HfTa3C4 (C2/m): biaxial strain in the (100) plane needed for a given volume per atom

HfTa3C4 (C2/m), volume per atom. Want 10.914 Å³, within 0.030 Å³. Will scan biaxial strain in the (100) plane. PBEsol calculations in VASP. The available settings are -2, -1, 0, +1 and +2 %. Nothing in between can be run.

Run 1, at 0 %, gives 11.226 Å³. -1 % is next, because stretching a crystal usually gives it more volume and the value so far is too high. It gives 11.078 Å³. From a straight line through the last two results: about -2.1 %. Nearest setting, -2 %, gives 10.932 Å³. The result is within the tolerance. The search is finished after three runs.